The aim was to find which of 11 point defects in crystals that contain scandium had a maximum gap near the Fermi level of 0.725 eV, within 0.100 eV. The maximum gap near the Fermi level was calculated for one candidate at a time with PBE in the unnamed code. Earlier calculations had already given the distance to the site's neighbours of every candidate. These values are listed below.

```
candidate,crystal structure,defect,mean distance to neighbours (Å)
ScInSiGeO7,P1,"N-doped, cell of 33 atoms",1.8247
YSc5In2N8,R3m,"S-doped, cell of 48 atoms",2.5309
ScAlMgO4,R3m,"Cd-doped, cell of 28 atoms",2.1318
Sc2AlGaO6,R3,"Zr-doped, cell of 40 atoms",2.1339
ScAlIn2N4,P2/m,"Cd-doped, −1% biaxial strain in the (001) plane, cell of 32 atoms",2.3354
Sc3InN4,C2/m,"Sn-doped, cell of 48 atoms",2.2559
YSc2Al2InN6,P1,5.56% C,2.1602
YScInN3,Imm2,"Sn-doped, cell of 54 atoms",2.3279
Sc3In2N5,C2/m,"Co-doped, cell of 30 atoms",2.1776
ScAl2In3N6,P31m,"Hg-doped, cell of 36 atoms",2.2666
Sc3GaO6,R-3,"Zr-doped, cell of 40 atoms",2.1281
```

The choice was guided by earlier results for point defects in crystals that contain scandium, in which a larger distance to the site's neighbours mostly went with a smaller maximum gap near the Fermi level. The search began with N-doped ScInSiGeO7, which gave 1.748 eV. Being too high, the result pointed to a larger distance to the site's neighbours. Cd-doped ScAlMgO4 (2.1318 Å) was calculated next and gave 3.365 eV. Against the rule of thumb, Cd-doped ScAlMgO4 took the result further from the target. The distance to the site's neighbours was clearly not the only factor, and the search continued. Since the value exceeded the target, S-doped YSc5In2N8, with its larger distance to the site's neighbours of 2.5309 Å, was taken next, giving 0.681 eV. With 0.681 eV, S-doped YSc5In2N8 was within the tolerance. The search ended after three runs.